This search goes through 9 crystals of space group P6_3/mmc looking for a maximum zone-centre phonon frequency without LO shift of 217.60 cm⁻¹ (tolerance 20.00 cm⁻¹). Each candidate is calculated on its own, using PBE in the unnamed code.

Earlier calculations give the mean nearest-neighbour distance for all candidates, collected in this table.

<table>
<tr><th>candidate</th><th>mean nearest-neighbour distance (Å)</th></tr>
<tr><td>YAgO2</td><td>2.1266</td></tr>
<tr><td>Rb3As</td><td>3.5687</td></tr>
<tr><td>SrAuAs</td><td>2.8685</td></tr>
<tr><td>MgSn3</td><td>3.2889</td></tr>
<tr><td>Cu3Pt2</td><td>2.5223</td></tr>
<tr><td>ScAgO2</td><td>2.0998</td></tr>
<tr><td>La2Pb</td><td>3.3771</td></tr>
<tr><td>Ti4AlN3</td><td>2.1855</td></tr>
<tr><td>LaAgO2</td><td>2.1519</td></tr>
</table>

For crystals of space group P6_3/mmc, past results show mean nearest-neighbour distance and maximum zone-centre phonon frequency without LO shift mostly moving in opposite directions: a larger mean nearest-neighbour distance, a lower maximum zone-centre phonon frequency without LO shift. That steers the search.

The first run is SrAuAs, giving 150.72 cm⁻¹. Below target. Next is Cu3Pt2, with a smaller mean nearest-neighbour distance (2.5223 Å). Result: 206.60 cm⁻¹. This one fits 217.60 cm⁻¹ within the tolerance, so the search ends here after two runs.